A search over biaxial strain in the (001) plane for a target volume per atom in Bi2Sb2Te3S3 (R3m)

For Bi2Sb2Te3S3 (R3m), we look for the biaxial strain in the (001) plane that gives a volume per atom of 28.21 Å³, accepting a deviation of 0.03 Å³. The runs are done with VASP at the PBE+D3(BJ) level. The runs can only be carried out at the following settings: 0, +1, +2 and +3 %.

We begin with +2 %, which yields 28.67 Å³. Known from physics: stretching a crystal usually gives it more volume. With the current value too high, the search moves to 0 % and obtains 28.19 Å³. This lies within the tolerance around the target of 28.21 Å³, so the search ends after two runs.